The question is which of 12 films that contain hafnium has an electron affinity of 2.29 eV within 0.10 eV. To answer it, we calculate the electron affinity with PBEsol in Quantum ESPRESSO 7.5, taking the candidates one by one.

The following table summarises the band gap for all candidates, as obtained in earlier calculations.

```json
[
  {"candidate": "Hf2AgN3(11-20)", "crystal structure": "R-3m", "film": "8.2 Å", "band gap (eV)": 1.0},
  {"candidate": "Li2HfO3(010)", "crystal structure": "C2/c", "film": "13.4 Å", "band gap (eV)": 3.2},
  {"candidate": "Hf2SN2(11-20)", "crystal structure": "P6_3/mmc", "film": "7.1 Å", "band gap (eV)": 1.8},
  {"candidate": "Hf3SiO8(100)", "crystal structure": "Cmmm", "film": "9.9 Å", "band gap (eV)": 1.8},
  {"candidate": "Rb2CaHfSe4(010)", "crystal structure": "C2/m", "film": "8.1 Å", "band gap (eV)": 2.2},
  {"candidate": "HfSiC2(11-20)", "crystal structure": "P3m1", "film": "6.6 Å", "band gap (eV)": 1.1},
  {"candidate": "BaHfAg2O4(010)", "crystal structure": "C2/m", "film": "6.8 Å", "band gap (eV)": 2.2},
  {"candidate": "Hf3W2O10(001)", "crystal structure": "–", "film": "8 Å, W at the surface", "band gap (eV)": 0.2},
  {"candidate": "HfSnS4(110)", "crystal structure": "Imma", "film": "5.1 Å", "band gap (eV)": 1.1},
  {"candidate": "Sr2HfTiO6(100)", "crystal structure": "I4/m", "film": "8.4 Å", "band gap (eV)": 3.0},
  {"candidate": "HfTiO4(001)", "crystal structure": "P2_1", "film": "15.1 Å", "band gap (eV)": 2.6},
  {"candidate": "HfMoO5(100)", "crystal structure": "Pmn2_1", "film": "9.6 Å", "band gap (eV)": 1.5}
]
```

Within films that contain hafnium, earlier results show that a smaller electron affinity is mostly found together with a larger band gap, and we let this guide the choice.

Beginning with Hf2AgN3(11-20), we find an electron affinity of 3.26 eV. As the last result is too high, we pick Hf2SN2(11-20), whose band gap of 1.8 eV is larger, and find 4.35 eV. The rule of thumb fails for Hf2SN2(11-20), whose result lies further from the target, and this reminds us that the band gap is not the only influence. We carry on with the search. Since the result is too high, Li2HfO3(010) comes next. Its band gap of 3.2 eV is larger. The calculation gives 2.33 eV. The result lies close enough to the target of 2.29 eV, and this crystal is therefore the one sought.